# Tuning the mean nearest-neighbour distance of LiInTe2 (I-42d) by biaxial strain in the (001) plane

Runs with PBE in VASP 6.6.1 search for the biaxial strain in the (001) plane that brings the mean nearest-neighbour distance of LiInTe2 (I-42d) to 2.829 Å, within 0.003 Å. Runs are possible only at 0, +1.5, +3 and +4.5 %.

At 0 %, the first result is 2.793 Å. The value so far is too low. Since stretching a crystal usually moves its atoms apart, the next setting is +3 %. It gives 2.830 Å. This lies within the tolerance. Done in two runs. By interpolation between runs, about +2.92 % would give exactly 2.829 Å.